**Screening crystals of space group P2/m for formation energy**

Which of 9 crystals of space group P2/m has a formation energy of -3.2001 eV/atom, within 0.0600 eV/atom? The formation energy is calculated with r2SCAN in VASP 6.6.1, one candidate at a time.

Below is the volume per atom of each candidate, taken from earlier calculations.

```
candidate  volume per atom (Å³)
PtSnO4                   11.559
Sn6SeS5                  24.976
Ti8CN3                   12.527
YSc4InN6                 12.202
Ge6SeS5                  19.999
Pb6SeS5                  27.106
SnPbPBr                  28.506
HfTiTa2N4                10.611
Ti3NbO8                  10.795
```

Among crystals of space group P2/m, a larger volume per atom has mostly gone with a higher formation energy in earlier results. The search uses this to pick the next candidate.

The search starts with SnPbPBr, which gives -0.3995 eV/atom.

The target lies below this value, so Ti3NbO8, at a smaller volume per atom of 10.795 Å³, is calculated next: -3.2316 eV/atom.

The crystal matches the target of -3.2001 eV/atom. The search ends after two runs.